# Effect of biaxial strain in the (10-10) plane on the strain normal to the plane of AlGaSbP (R3m)

The target is a strain normal to the plane of −1.496 % for AlGaSbP (R3m), within 0.200 %. To find the biaxial strain in the (10-10) plane that gives it, runs with PBE in SIESTA 5.4.2 were made. Only the following settings are available for the runs: -3, -1.5, +1.5 and +3 %.

A first run at +1.5 % results in −0.849 %. It is known that a crystal that is stretched in a plane usually gets thinner across it. As the current value is too high, the next setting is +3 %, and it gives −1.625 %.

With this, the search is complete after two runs. Between the runs, interpolation gives about +2.75 % for exactly −1.496 %.